For GaAs (zinc blende), the longitudinal speed of sound should come to 4.069 km/s, within 0.040 km/s, and the task is to find the share of As replaced by Sb that does this. Calculations are made with PBEsol in the unnamed code. For reference, the settings that can be run are 0, 25, 50, 75 and 100 %. Values in between cannot be computed directly.

The run at 25 % comes out at 4.608 km/s. Too high so far. Since a single run gives no direction, a second one follows at 50 %, with 4.406 km/s. The straight line through the two latest points crosses the target at roughly 92 %. At 100 %, the nearest setting, the value is 4.074 km/s. With this result inside the tolerance, the search is complete after three runs.